At what biaxial strain in the (010) plane does the density of Nb2B2SO7 (Cm) come to 4.86 g/cm³, within 0.01 g/cm³? To find out, we ran PET-OMat-S calculations in UPET 0.3.1 at several settings. The settings open to us are -3, -2, -1 and 0 %, and no runs are possible in between.

Starting from 0 %, the result is 4.64 g/cm³. Our current value is too low. Physics points the way here: stretching a crystal usually lowers its density. Following that, we moved to -2 % and obtained 4.78 g/cm³.

A straight line through the last two runs reaches the target at about -3.1 %. The nearest available setting is -3 %, and it gives 4.86 g/cm³. With that, the result sits within the tolerance of the target, and the search closes after three runs.

Below, each run mentioned in the text appears once, in the same order as it was made.

| strain (%) | density (g/cm³) |
|---|---|
| 0 | 4.64 |
| -2 | 4.78 |
| -3 | 4.86 |